# Searching crystals of space group P4mm for a target mean nearest-neighbour distance

Among 16 crystals of space group P4mm, we look for one whose mean nearest-neighbour distance equals 2.092 Å to within 0.040 Å. The mean nearest-neighbour distance is calculated with PET-MAD-S 1.6 in UPET, one candidate after another. We already know the mean atomic mass of all the candidates, and it is given in the following table.

| candidate | mean atomic mass (u) |
|---|---|
| NaSr2SiI | 70.64 |
| ZnIrRuSn | 119.34 |
| Cu4SbAs | 75.14 |
| Cr3MoO12 | 27.75 |
| KNbO3 | 36.00 |
| K2Mg2SbP | 46.59 |
| Rb2Mg2SbP | 62.05 |
| Y3Ti3Al2C2 | 48.83 |
| Ti2CuAg | 66.79 |
| Nb2Mo2Si7Ge | 53.91 |
| TiWGe2 | 94.24 |
| Cs2Mg2SbP | 77.86 |
| YHfCu2Si4 | 63.35 |
| TiCr2WC2 | 59.95 |
| Au3PtIr2 | 195.07 |
| Rb2Mg2BiSb | 91.71 |

Within crystals of space group P4mm, earlier results show that a larger mean nearest-neighbour distance is mostly found together with a higher mean atomic mass, and we let this guide the choice.

The first candidate is Au3PtIr2, and the calculation gives a mean nearest-neighbour distance of 2.745 Å. Since the result is too high, ZnIrRuSn comes next. Its mean atomic mass of 119.34 u is lower. The calculation gives 2.660 Å. This is too high, so a crystal with a lower mean atomic mass is chosen next: Ti2CuAg, with a mean atomic mass of 66.79 u. It gives 2.685 Å. Contrary to the rule of thumb, Ti2CuAg took us further from the target, which shows that the mean atomic mass does not decide everything. The search goes on. As the last result is too high, we pick Cr3MoO12, whose mean atomic mass of 27.75 u is lower, and find 1.685 Å. A linear estimate from the last two results places the target near a mean atomic mass of 43.64 u. Among those left, K2Mg2SbP comes closest with 46.59 u, and the calculation gives 2.994 Å. A straight line through the last two results puts the target at a mean atomic mass of about 33.61 u. Of the crystals left, KNbO3 comes nearest, with 36.00 u, and it gives 2.088 Å. The result lies close enough to the target of 2.092 Å, and this crystal is therefore the one sought.